This search goes through 8 films that contain sulfur to find an electron affinity of 2.2 eV, within 0.1 eV. One candidate is calculated at a time, using r2SCAN in GPAW. Previous calculations provide the band gap for all candidates:

```
candidate        crystal structure    film  band gap (eV)
CdPbTeS(11-20)                 R3m   8.4 Å           1.49
Rb2S(111)             antifluorite  13.6 Å           2.22
GeSnSeS(11-20)                 R3m   8.0 Å           1.09
Li2S(110)             antifluorite  10.1 Å           3.94
CsGaS2(001)                   C2/c   5.5 Å           3.42
MgBeHgS3(11-20)               P3m1   3.9 Å           2.89
Ca3SeS2(11-20)               P-6m2   4.0 Å           3.27
CrCuS2(11-20)                  R3m   6.9 Å           0.21
```

The search relies on a trend seen in earlier results for films that contain sulfur. Those with a larger band gap mostly have a smaller electron affinity. For a start, CdPbTeS(11-20) is taken. Its electron affinity is 3.6 eV. The result is above the target. A crystal with a larger band gap is next, Ca3SeS2(11-20) at 3.27 eV, and it gives 2.2 eV. This crystal meets the target, which ends the search after two runs.